## Adjusting the biaxial strain in the (001) plane to set the electronic permittivity of RbBr (CsCl type)

The search concerned RbBr (CsCl type): at which biaxial strain in the (001) plane would its electronic permittivity be 3.220, within 0.005? It was carried out with LDA in Quantum ESPRESSO 7.5. Only the settings -2, -1, 0, +1 and +2 % were open to calculation.

A first run was made at +2 %. It gave 3.117.

A value that was too low came from the first run, which had used the outermost setting. This left settings on a single side, and the run with 0 % that came next gave 3.168.

By a linear estimate through the last two points, the target lay at about -2.0 %. At -2 %, the nearest setting that could be used, the result was 3.222.

It fell within the tolerance, so the search stopped at this point.